A target minimum direct gap among crystals that contain tin

Here's a search through 9 crystals that contain tin for a minimum direct gap of 0.76 eV (tolerance 0.10 eV). Each minimum direct gap is an LDA calculation in VASP 6.6.1, done one candidate at a time. Structural relaxation was done separately, with r2SCAN, before any of these values were calculated. These are the candidates, along with their mean atomic mass, which is already known:

```
candidate	mean atomic mass (u)
Sc2GeSnO7 (Cm)	35.75
Si3SnO8 (C2/m)	27.58
WSnO5 (I4mm)	54.65
WSnO5 (Cm)	54.65
SiGeSn2O8 (Imm2)	38.84
Ca2ZrSnO6 (I4/m)	38.61
Hf3SnO8 (Immm)	65.18
BaZr2SnO6 (I-42m)	53.45
Sn2SeS3 (Imm2)	68.76
```

The earlier results for crystals that contain tin point to a trend: a higher mean atomic mass mostly goes along with a smaller minimum direct gap. That's what guides the choice here.

First up: BaZr2SnO6, with a minimum direct gap of 2.67 eV. That's above the target. Next is Sn2SeS3, whose mean atomic mass is higher at 68.76 u, and it gives 0.62 eV. The linear estimate from the last two results is a mean atomic mass of about 67.71 u. Hf3SnO8 comes closest among those left, with 65.18 u, and gives 2.59 eV. After three runs, I have to report that the search came up empty. The results and the search rule both point to a mean atomic mass somewhere between 65.18 u and 68.76 u, and there's no untried candidate in that interval. Sn2SeS3's value of 0.62 eV was the nearest we got.